Which of 10 crystals that contain caesium has a band gap of 7.1 eV within 0.3 eV? To answer this, candidates were calculated one after another using PBEsol as implemented in FLEUR. Structural relaxation had been carried out with LDA before the present calculations. The table below lists the candidates together with their mean atomic mass, which is known in advance.

```
candidate  structure  mean atomic mass (u)
Cs2Te       P6_3/mmc                   131
CsCl       CsCl type                    84
CsPbBr2Cl     P4/mmm                   107
Cs2KYF6        Fm-3m                    51
Cs2LiYF6       Fm-3m                    48
Cs2NaYF6       Fm-3m                    49
CsTlCl3        Fm-3m                    89
Cs2RbYF6       Fm-3m                    55
CsZn2Al2      I4/mmm                    64
Cs2YAgF6       Fm-3m                    58
```

Previous results for crystals that contain caesium show a general tendency for the band gap to be smaller when the mean atomic mass is higher, and candidates were chosen with this in mind.

1. We began with Cs2NaYF6, obtaining a band gap of 7.5 eV.
2. This is too high, so a crystal with a higher mean atomic mass was chosen next: Cs2RbYF6, with a mean atomic mass of 55 u. It gives 6.5 eV.
3. The last two results, connected by a straight line, point to a mean atomic mass of around 51 u. Of those remaining, Cs2KYF6 lies nearest at 51 u and yields 7.0 eV.

The search thus ends with this crystal, whose value agrees with the target of 7.1 eV within the tolerance.